We determine the biaxial strain in the (001) plane at which the mean nearest-neighbour distance of Ca (fcc) reaches 3.8394 Å to within 0.0090 Å, using PBE+D3(BJ) calculations performed with VASP 6.6.1. The available runs are restricted to settings of -4.5, -3, -1.5 and 0 %.

The search starts at −4.5 % and returns 3.6711 Å. The current value is too low. As stretching a crystal usually moves its atoms apart, the appropriate next setting is −1.5 %, for which the calculation returned 3.7864 Å. The straight line through the preceding two runs meets the target at roughly −0.1 %. At the nearest available setting, 0 %, the result is 3.8441 Å. This meets the target: at 0 %, the value is 3.8441 Å, after three runs in total.

The following table summarises all runs in the order in which they were performed.

| strain (%) | mean nearest-neighbour distance (Å) |
|---|---|
| −4.5 | 3.6711 |
| −1.5 | 3.7864 |
| 0 | 3.8441 |